Which of 15 crystals of two elements has a mean nearest-neighbour distance of 2.4232 Å, within 0.0300 Å? We calculate the mean nearest-neighbour distance with RPBE in GPAW, one candidate at a time.

For every candidate, the mean atomic mass is known in advance. Here are the values:

| candidate | structure | mean atomic mass (u) |
|---|---|---|
| BeNi | CsCl type | 34 |
| SiGe3 | P3m1 | 61 |
| MnAu | CsCl type | 126 |
| Ga2Fe | P4/mmm | 65 |
| GeS | rock salt | 52 |
| TiO2 | I4_1/amd | 27 |
| Al2Ni | Immm | 38 |
| SiC | P3m1 | 20 |
| Ge3As4 | P-43m | 74 |
| SiGe | P-6m2 | 50 |
| SnO2 | I4_1/amd | 50 |
| Al5W | P6_322 | 53 |
| YF3 | ReO3 type | 36 |
| BSb | CsCl type | 66 |
| GeC | rock salt | 42 |

For crystals of two elements, a higher mean atomic mass mostly goes with a larger mean nearest-neighbour distance, according to earlier results. This helps us decide which candidate to try. For GeS, our first candidate, the calculation gives 2.7422 Å. We need a lower result, which points to a lower mean atomic mass. TiO2, with 27 u, gives 1.9644 Å. Fitting a straight line through the last two results, the target lies near a mean atomic mass of 42 u. So we try GeC, with a mean atomic mass of 42 u, and obtain 2.1999 Å. We need a higher result, which points to a higher mean atomic mass. SiGe, with 50 u, gives 2.4362 Å. This is within the tolerance, so this crystal is the one we were looking for.